We want to find the biaxial strain in the (001) plane at which KLaRu2O6 (Amm2) has a volume per atom of 12.168 Å³, give or take 0.030 Å³. The runs use PBEsol in Quantum ESPRESSO. We can run the calculation at 0, +1.5, +3 and +4.5 %, and at no other setting.

At 0 %, the first calculation gives 12.006 Å³. The result so far is too low, and stretching a crystal usually gives it more volume. On that basis the search continues with +3 %, which returns 12.357 Å³.

Following a straight line through the last two runs leads to roughly +1.4 %. The closest available setting, +1.5 %, yields 12.180 Å³. With 12.180 Å³ at +1.5 %, the target is met after three runs.

The following table gathers the runs described so far, in the sequence in which they were made.

| strain (%) | volume per atom (Å³) |
|---|---|
| 0 | 12.006 |
| 3 | 12.357 |
| 1.5 | 12.180 |